The question now is at which biaxial strain in the (0001) plane the density of Pd6Si2Ge (P-6) reaches 9.835 g/cm³, to within 0.007 g/cm³. I answer it with PBEsol calculations in CP2K 2026.2. For this question I work with the settings -3, -1.5, 0, +1.5 and +3 % only, because those are the ones at which a run can be done.

To start, I take 0 % and get 9.850 g/cm³. The value so far is too high. Since stretching a crystal usually lowers its density, I move to +3 %, which gives 9.796 g/cm³. A straight line through the last two runs reaches the target at about +0.8 %. The nearest setting available is +1.5 %, which gives 9.814 g/cm³. The search stops here without success. The results for 0 % and +1.5 % enclose 9.835 g/cm³, but both fall outside the tolerance. Of the two, 0 % comes closest with 9.850 g/cm³. A linear estimate between them gives about +0.6 %.

I collect every run from the steps above in the following table, in the order in which they were made.

| strain (%) | density (g/cm³) |
|---|---|
| 0 | 9.850 |
| 3 | 9.796 |
| 1.5 | 9.814 |